**Finding the thickness of a film with (001) faces that gave Ta (bcc) a set mean nearest-neighbour distance**

The question was at which thickness of a film with (001) faces the mean nearest-neighbour distance of Ta (bcc) came to 2.791 Å, within 0.002 Å. This was answered by PET-OMat-S calculations in UPET 0.3.1. Runs were possible only at 6.6, 10, 13.3 and 16.6 Å.

The first run, at 13.3 Å, gave 2.807 Å.

Too high. With only one point the direction was not known, so a second run followed at 10 Å, giving 2.791 Å. That met the target within the tolerance. The search was closed after two runs.